Which biaxial strain in the (001) plane brings the strain normal to the plane of LiCuBr2 (P-4m2) to 2.24 %, give or take 0.30 %? The calculations below, done with r2SCAN+D3(BJ) in GPAW 26.7.0, settle it. Runs were only possible at -1.5, -0.75, +0.75 and +1.5 %, so the answer is limited to those points.

Starting at +1.5 %, the result is -2.92 %. The value so far is too low. Since a crystal that is stretched in a plane usually gets thinner across it, the next setting to try is +0.75 %, which gave -1.41 %. Drawing a straight line through the last two points puts the target near -1.06 %. At -0.75 %, the closest setting available, the result is 1.39 %. Based on a straight line through the previous two runs, about -1.21 % should do it. Running at -1.5 %, the nearest option, gives 2.74 %. The search ends without a match. Results for -1.5 % and -0.75 % bracket 2.24 %, yet both miss the tolerance. Of the two, -1.5 % is closer (2.74 %). A linear estimate puts the target at about -1.22 %.